# Searching among crystals that contain gallium for a given formation energy

We look for a formation energy of −1.43 eV/atom, within 0.06 eV/atom, among 15 crystals that contain gallium. The candidates are calculated one after the other with LDA, run in the unnamed plane-wave code.

The mean nearest-neighbour distance of each candidate has been calculated before. These results are collected below.

```
candidate	structure	mean nearest-neighbour distance (Å)
AlGa3SbAs3	Pmm2	2.46
Lu2GaP3	P-6m2	2.64
GaAlAs2	P-4m2	2.43
La2ZnGaNi8	P-6m2	2.47
GaIn3Te4	I-42m	2.85
Ga2In2SbP3	Cmm2	2.44
Na2Ga3	I4/mmm	2.69
KNa3Ga6	I4mm	2.72
Ga5AsP2N2	R3m	2.11
ZnGa2As2	Cmmm	2.60
GaInAs2	P3m1	2.49
InGaZnO4	R3m	1.96
Ga5Sb4As	P4/mmm	2.94
AlGaBiAs	R3m	2.51
GaAlAs2	Cm	2.43
```

We can make use of earlier results for crystals that contain gallium. In those, the mean nearest-neighbour distance and the formation energy mostly rise together, so a larger mean nearest-neighbour distance points to a higher formation energy.

The first candidate is GaInAs2, which gives −0.22 eV/atom.

The value is above the target. We therefore choose InGaZnO4, which has a smaller mean nearest-neighbour distance of 1.96 Å, and obtain −1.94 eV/atom.

Drawing a straight line through the last two results, we expect the target near a mean nearest-neighbour distance of 2.12 Å. The closest remaining candidate is Ga5AsP2N2 at 2.11 Å, and it gives −0.25 eV/atom.

The search ends here without a match. Judging by the results so far and the rule that guided the search, the wanted crystal should have a mean nearest-neighbour distance between 1.96 Å and 2.11 Å. None of the untried candidates falls in that range. The closest result came from InGaZnO4, at −1.94 eV/atom.